At which strain along [0001] under uniaxial stress does the volume per atom of GaCuO2 (P6_3/mmc) reach 11.48 Å³, within 0.01 Å³? I answered this with MACE-MPA-0 calculations in MACE. The only settings available for runs are -1, 0, +1 and +2 %.

The first run, at +2 %, gives 11.57 Å³.

The result so far is too high. Since stretching a crystal usually gives it more volume, I moved to 0 %, which gives 11.48 Å³.

That is close enough to 11.48 Å³, so I ended the search here.